# A target basal-plane product of resistivity and mean free path among crystals of space group P4/nmm

Among 10 crystals of space group P4/nmm, we look for one with a basal-plane product of resistivity and mean free path of 9.632 ×10⁻¹⁶ Ω m² ± 0.500 ×10⁻¹⁶ Ω m². Candidates are calculated one by one with PBEsol in the unnamed code. Known volumes per atom from earlier calculations, one per candidate:

```
candidate  volume per atom (Å³)
MoSiGe                   14.054
PdRu                     13.952
TiPdSi                   15.193
TiCd                     18.184
NaMgGe                   23.339
CaGaC                    17.034
LaRuSi                   20.775
TiGeSb                   18.332
PtRu                     14.168
NiRu                     11.959
```

Among crystals of space group P4/nmm, a larger volume per atom has mostly gone with a larger basal-plane product of resistivity and mean free path in earlier results, and the search uses this.

The first candidate is CaGaC, with a basal-plane product of resistivity and mean free path of 8.509 ×10⁻¹⁶ Ω m².

To raise the value, the next choice has a larger volume per atom: TiGeSb, with 18.332 Å³, giving 12.552 ×10⁻¹⁶ Ω m².

The last two results, joined by a straight line, point to a volume per atom of roughly 17.395 Å³. Among those left, TiCd is closest at 18.184 Å³, and its result is 12.548 ×10⁻¹⁶ Ω m².

The search ends without a match. Based on the results so far and the rule guiding the search, the wanted crystal should have a volume per atom between 17.034 Å³ and 18.184 Å³, but none of the untried candidates falls in that range. The closest result was that of CaGaC, at 8.509 ×10⁻¹⁶ Ω m².